The task is to find the pressure that gives AlBiO3 (cubic perovskite) a change in volume per atom of −0.9 % within 0.1 %. Each run is a PBEsol+D3(BJ) calculation in GPAW. The set of possible settings is fixed: 2, 4, 6 and 8 GPa.

At 6 GPa, the first calculation gives −2.6 %.

That is too low, and one run does not show which way to go, so the second run is at 8 GPa. It gives −3.4 %.

A straight line through the last two runs reaches the target at about 1.7 GPa. The nearest available setting is 2 GPa, which gives −0.9 %.

That is within the tolerance, so the search stops here.